## Pressure as a control on the density of Na2PtO6 (R-3)

At which pressure would the density of Na2PtO6 (R-3) come to 5.57 g/cm³, within 0.02 g/cm³? We answered this with PET-OMat-S+D3(BJ) runs in UPET. Runs were possible only at 0, 1.5, 3 and 6 GPa.

A first run at 0 GPa gave 5.45 g/cm³. The value was too low. Since pressure raises the density, the next run used 3 GPa, which gave 5.67 g/cm³.

A linear estimate from the last two runs put the target near 1.6 GPa, so we ran at 1.5 GPa, the closest setting available. It gave 5.56 g/cm³. This met the target of 5.57 g/cm³ within the tolerance after three runs in total.